# W3MoSe8 (Pmm2): biaxial strain in the (010) plane needed for a given minimum direct gap

At which biaxial strain in the (010) plane does W3MoSe8 (Pmm2) have a minimum direct gap of 1.07 eV? Tolerance 0.01 eV. Runs use vdW-DF-cx in VASP 6.6.1. Geometry came from an earlier relaxation with PBE+D3(BJ), not with the method used here. Settings are limited to -1.5, -0.75, 0, +0.75 and +1.5 %. Other values cannot be run.

First run at 0 %: 1.05 eV. Value too low so far. Direction unknown, so tried +1.5 %. Got 1.14 eV.

Bracketed between 0 % and +1.5 %. At +0.75 %: 1.10 eV. Target 1.07 eV sits between 0 % and +0.75 %. No available setting in between. Neither result is within the tolerance. Closest: 0 %, 1.05 eV. Straight-line estimate for the target: about +0.30 %.